This workflow searches 11 films with (11-20) faces for an electron affinity of 3.98 eV, accepting results within 0.10 eV. Each candidate is calculated in turn with PBE in ABINIT. Values of band gap from earlier calculations are available for all candidates:

| candidate | crystal structure | film | band gap (eV) |
|---|---|---|---|
| Al5As2P3(11-20) | R3m | 4.0 Å | 2.15 |
| YBiO3(11-20) | P3m1 | 3.8 Å | 3.28 |
| ScTaPd2Sn2(11-20) | R3m | 4.5 Å | 0.22 |
| Al2O3(11-20) | R-3 | 4.8 Å | 3.40 |
| ZnCdHgSe3(11-20) | P3m1 | 4.3 Å | 1.68 |
| KCaCO3F(11-20) | P-6m2 | 10.3 Å | 3.98 |
| Cs3HBr2(11-20) | P-6m2 | 7.3 Å | 2.22 |
| AlGa2P3(11-20) | P3m1 | 5.8 Å | 0.54 |
| AlB2P3(11-20) | P3m1 | 3.4 Å | 1.52 |
| CaHCl(11-20) | P6_3/mmc | 7.7 Å | 3.32 |
| BaCeO2F2(11-20) | R3m | 4.1 Å | 2.13 |

The choice of candidate is guided by earlier results for films with (11-20) faces: in these, the band gap and electron affinity mostly move in opposite directions, so a larger band gap points to a smaller electron affinity. First, CaHCl(11-20) is calculated, giving 1.74 eV. Too low. The next choice is AlB2P3(11-20), whose band gap of 1.52 eV is smaller, and it yields 4.14 eV. Linear estimate for the band gap at the target: about 1.64 eV. Nearest remaining candidate: ZnCdHgSe3(11-20), at 1.68 eV, giving 3.99 eV. With this result inside the tolerance, the crystal sought has been found.